Calculations with G0W0@PBE in ABINIT are used to determine the share of Se replaced by S at which GeSe (Pnma) reaches a band gap of 1.649 eV, allowing a deviation of 0.020 eV. Structural relaxation had been performed earlier with r2SCAN+rVV10, and the resulting crystal structures were used as they were. Calculations are available only at 0, 25, 50, 75 and 100 %, so the answer can be given only in terms of these settings.

At 75 %, the initial run produces 1.564 eV.

This value is below the target, and to find out which way to proceed a second run is made at 100 %, which gives 1.651 eV.

With this value inside the tolerance, the search is complete, having taken two runs in total.